This search looks for the strain along [001] under uniaxial stress that gives KNbS3 (Amm2) a volume per atom of 21.801 Å³. The tolerance is 0.010 Å³. Each run uses LDA in GPAW 26.7.0. Only -3.6, -2.4, -1.2 and 0 % can be used. Other settings are not available for runs.

At 0 %, the first calculation gives 21.976 Å³. So far the result is too high. Since stretching a crystal usually gives it more volume, the search moves to −1.2 %. That run gives 21.884 Å³. The last two runs suggest, on a straight line, a setting of about −2.3 %. The nearest available one is −2.4 %. At −2.4 %, the value is 21.803 Å³. The result meets the target of 21.801 Å³ within the tolerance. The search stops after three runs.